This search asks at which biaxial strain in the (0001) plane the density of KZnP (P6_3/mmc) reaches 3.104 g/cm³, within 0.010 g/cm³. r2SCAN calculations in GPAW 26.7.0 answer it. A run is possible at -1, 0, +1 and +2 %, and at no setting in between or beyond.

The search begins at 0 %, which gives 3.129 g/cm³. Because the value is too high and stretching a crystal usually lowers its density, the search chooses +1 % next. That run returns 3.081 g/cm³. Between 0 % and +1 % the result passes the target of 3.104 g/cm³, but both values stay outside the tolerance and no further setting is available. The best result is 3.081 g/cm³, at +1 %. A straight line through the two results reaches the target at about +0.5 %.